Suppose we need the mean nearest-neighbour distance of Si4Ge3SnC2 (Cm) to be 2.0929 Å, within 0.0010 Å. Calculations with PET-OMat-S in UPET tell us which strain along [001] under uniaxial stress achieves this. Calculations are available only at the following settings: -2, -1, 0, +1 and +2 %.

We begin at 0 % and obtain 2.1037 Å. With the result too high, we can rely on a simple physical fact: stretching a crystal usually moves its atoms apart. The setting that this suggests next is −1 %, and it gives 2.0980 Å.

From a linear estimate based on the last two runs, the target should be reached near −1.9 %. The closest setting we can use is −2 %, and it yields 2.0923 Å. That is close enough to the target of 2.0929 Å, and the search stops.